Finding a crystal with a set band gap among crystals that contain aluminium

Task: among 12 crystals that contain aluminium, find one with a band gap of 2.583 eV ± 0.200 eV. Each candidate is calculated separately with GLLB-SC in GPAW 26.7.0. The calculations use structures relaxed previously with PBEsol. For all candidates, the mean atomic mass is known in advance:

| candidate | structure | mean atomic mass (u) |
|---|---|---|
| ScAlGa2N4 | P-42m | 33.4 |
| AlGaCdTe4 | I-4 | 102.8 |
| InAlSb2 | P-4m2 | 96.3 |
| AlGaSbAs | Pmm2 | 73.3 |
| InAlSb2 | Cm | 96.3 |
| AlGa2N3 | I-4m2 | 34.7 |
| GaAlN2 | R3m | 31.2 |
| Al5BN6 | R3 | 19.1 |
| AlGa5P6 | P3m1 | 46.8 |
| Sc2AlGaO6 | R3 | 28.3 |
| LiAlTe2 | I-42d | 72.3 |
| GaAlN2 | P4/mmm | 31.2 |

Guide for the choice: in earlier results for crystals that contain aluminium, the band gap was mostly smaller where the mean atomic mass was higher. InAlSb2 (P-4m2) comes first and gives 1.185 eV. Too low, so next comes a crystal with a lower mean atomic mass: AlGaSbAs, at 73.3 u. It gives 0.480 eV. Against the rule of thumb, the value for AlGaSbAs is further from the target. The mean atomic mass is clearly not the whole story. Since that is too low, AlGa5P6, with a lower mean atomic mass of 46.8 u, is next. Result: 2.608 eV. That is the crystal sought. Search complete after three runs.